Setting the minimum direct gap of B2PN (P-4m2) by means of strain along [001] under uniaxial stress

This section looks for the strain along [001] under uniaxial stress that gives B2PN (P-4m2) a minimum direct gap of 0.43 eV, within 0.01 eV. All runs use PBEsol in Quantum ESPRESSO. Calculations are available only at 0, +1.5, +3 and +4.5 %.

At +1.5 %, the first run gives 0.35 eV. The result is too low. A single run cannot show the direction. The next run is at +3 %, and it gives 0.40 eV. A linear estimate from the last two runs puts the target near +3.9 %. The closest setting that can be used is +4.5 %. The run there gives 0.44 eV. This is within the tolerance. The search ends here.

Below, each run appears as one row. The rows follow the order in which the runs were made.

| strain (%) | minimum direct gap (eV) |
|---|---|
| 1.5 | 0.35 |
| 3 | 0.40 |
| 4.5 | 0.44 |